Using PBEsol in GPAW, I searched for the thickness of a film with (110) faces at which WMo (CsCl type) has a density of states near the Fermi level of 0.824 states/eV per atom, to within 0.020 states/eV per atom. The available runs cover 4.4, 8.9, 13.3 and 17.8 Å and nothing in between.

The first run, at 17.8 Å, gives 0.649 states/eV per atom. My first run used a setting at one end of the available range, and the value came out too low. That left only the settings on one side. I ran 8.9 Å next, and it gave 0.831 states/eV per atom. This lies close enough to the target of 0.824 states/eV per atom, and I stopped after two runs.